Among 12 crystals that contain aluminium, one with a volume per atom of 11.459 Å³, within 0.600 Å³, is sought. Each candidate gets its own CHGNet 0.3.0 calculation in the chgnet package. For guidance, the known mean atomic mass of all candidates:

| candidate | structure | mean atomic mass (u) |
|---|---|---|
| Al2Se3 | R-3c | 58.2 |
| YScAl2O6 | P-3m1 | 28.4 |
| GaAlSb2 | R3m | 85.1 |
| AlGa3Sb3As | Amm2 | 84.5 |
| Zr3TaAl2C2 | P3m1 | 66.6 |
| Al2Fe3Si3 | P-1 | 38.2 |
| NbAl5 | P6_322 | 38.0 |
| Al2GaInP4 | Pm | 45.3 |
| V3Al | Pm-3n | 45.0 |
| Al6CoCu4Ir | P2/m | 55.6 |
| AlGa3P4 | P-43m | 45.0 |
| MnAlNi2 | Heusler | 49.8 |

In crystals that contain aluminium, mean atomic mass is a useful guide, since earlier results mostly pair a higher mean atomic mass with a larger volume per atom.

A first calculation for Zr3TaAl2C2 gives 16.512 Å³. That is too high, so the next candidate should have a lower mean atomic mass: Al6CoCu4Ir, with 55.6 u, which gives 13.938 Å³. Since the value is too high, MnAlNi2 is tried next for its lower mean atomic mass of 49.8 u. It gives 12.060 Å³. A linear estimate from the last two results points to a mean atomic mass near 47.9 u. The closest remaining candidate is Al2GaInP4, at 45.3 u, which gives 21.833 Å³. Contrary to the rule of thumb, Al2GaInP4 moved away from the target, so the mean atomic mass is not all that matters. The search continues. Since the value is too high, NbAl5 is tried next for its lower mean atomic mass of 38.0 u. It gives 16.099 Å³. The last two results give a linear estimate of about 32.1 u for the mean atomic mass. Among the remaining crystals YScAl2O6 is closest, at 28.4 u. It gives 11.332 Å³. That matches the target of 11.459 Å³ within the tolerance. Search done after six runs.